Using PET-OMAD-S in UPET 0.3.1, we searched for the share of Sn replaced by Ge at which the density of BaSn3 (P6_3/mmc) came to 6.681 g/cm³, within 0.030 g/cm³. We were able to run the calculations at 0, 16.7, 66.7, 83.3 and 100 % and at no other settings.

The search began at 16.7 %, with a result of 6.567 g/cm³. The value was below the target. Since one run could not show the direction, a second run was made at 0 %, which gave 6.686 g/cm³. This met the target: at 0 %, the value was 6.686 g/cm³, after two runs in total. By interpolating between the runs, I estimated that exactly 6.681 g/cm³ would be reached at about 0.7 %.